Finding the pressure that gives CuAg2Sn (Pmm2) a desired volume per atom

This section seeks the pressure at which CuAg2Sn (Pmm2) attains a volume per atom of 17.3 Å³, to within 0.1 Å³, using PET-MAD-S 1.6 as implemented in UPET. Calculations are available only at 0, 5, 10, 15 and 20 GPa, so the answer can be given only in terms of these settings.

The first run, at 10 GPa, gives 15.8 Å³. The present value is too low. Given that pressure lowers the volume per atom, the appropriate step is towards 5 GPa, and the run at that setting returned 16.5 Å³. A straight line through the last two runs reaches the target at about -0.7 GPa. The nearest available setting is 0 GPa, which gives 17.3 Å³. This falls within the tolerance around the target of 17.3 Å³, so the search closes after three runs.